The question was at which thickness of a film with (10-10) faces the electron affinity of BN (wurtzite) reached 1.034 eV, within 0.020 eV. We answered it with HSE06@PBE calculations in GPAW. A prior relaxation with PBE supplied the crystal structures. Runs were possible only at 4.4, 6.6, 8.9 and 11.1 Å.

The first run was at 11.1 Å. It gave 1.985 eV. The first run sat at the edge of the available settings, and its value came out too high. That left one side to search. 6.6 Å came next and gave 1.085 eV.

Still short of the target, but in the right direction. We continued to 4.4 Å, which gave 1.030 eV. That met the tolerance. The search was over after three runs.